### Going through crystals of space group F-43m to match a density

The goal is to find, among 13 crystals of space group F-43m, one with a density of 10.3 g/cm³ to within 0.3 g/cm³. We compute the density candidate by candidate, using PBEsol in the unnamed code.

What we have to start with is the mean atomic mass of each one:

```
candidate	mean atomic mass (u)
ZrHfAl4	62.94
TiAlCuW	80.56
LiTi4CuS8	37.03
MnAlFeAu	83.68
Ga2SbP	73.05
MnCoRuSi	60.76
InCu4Sn	81.29
NbNiWMo	107.85
GaW4Se8	110.53
NaEuHfWO6	63.33
TiNi4GeO8	34.52
TiAlRuW	89.94
CsLiMoS4	52.01
```

Here is what guides the choice: among crystals of space group F-43m, a higher mean atomic mass mostly goes with a higher density, going by earlier results.

The first candidate is NaEuHfWO6, and it gives 8.3 g/cm³.

Below the target. Next is TiAlCuW, whose mean atomic mass is higher at 80.56 u, giving 9.3 g/cm³.

A straight line through the last two results puts the target at a mean atomic mass of about 97.79 u. Of the candidates left, TiAlRuW is nearest, at 89.94 u, and gives 10.1 g/cm³.

Here we have it: this crystal is the one we wanted.